Candidates among crystals that contain tellurium for a required band gap

The task is to find, among 10 crystals that contain tellurium, one whose band gap equals 0.21 eV within 0.04 eV. Each candidate is calculated in turn with GPAW 26.7.0 at the r2SCAN level. Values of the formation energy are available for all candidates from earlier calculations. They are set out in the following table.

| candidate | structure | formation energy (eV/atom) |
|---|---|---|
| Bi4TeSeO4 | Cmmm | −0.9786 |
| Ba4Ge2TeSe4S3 | Pm | −1.5790 |
| NbBiTe4 | Imma | −0.2993 |
| MgZnTeSe | P3m1 | −0.8830 |
| SnPb2Te2S | Cm | −0.4398 |
| SnPb2Te2Se | P-3m1 | −0.4694 |
| Sn4TeSe2S5 | Cm | −0.4285 |
| Ge8Te3Se2S3 | C2/m | −0.0771 |
| Al2TeSe | P4/mmm | 0.1305 |
| Pb6Te5Se | P-3m1 | −0.5247 |

For crystals that contain tellurium, a smaller band gap has mostly been found together with a higher formation energy in earlier results, and candidates are chosen on this basis. The first candidate is Ba4Ge2TeSe4S3, and its band gap comes out as 1.88 eV. As the value lies above the target, Ge8Te3Se2S3 is selected, having a higher formation energy of −0.0771 eV/atom. It gives 0.22 eV. This crystal is accordingly taken as the one that was looked for, and no further crystals are examined.